### The volume per atom of Be2Fe (P6_3/mmc) as a function of strain along [0001] under uniaxial stress, with a search for a target value

At which strain along [0001] under uniaxial stress does the volume per atom of Be2Fe (P6_3/mmc) reach 8.427 Å³, within 0.009 Å³? I answer this with MACE-MPA-0 calculations in MACE. My calculations cover -2.25, -1.5, -0.75 and 0 % and nothing else.

My first run is at 0 % and yields 8.491 Å³. The value so far is too high. Since stretching a crystal usually gives it more volume, I moved to -1.5 %, which gave 8.403 Å³.

Drawing a straight line through the last two results, I expect the target at about -1.09 %. At -0.75 %, the nearest setting, I get 8.446 Å³. Between -1.5 % and -0.75 % there is no further setting to try, and the target of 8.427 Å³ lies between their results. Neither result is within the tolerance, so I report the closer one, -0.75 %, with 8.446 Å³. Linear interpolation suggests the target would be reached at about -1.08 %.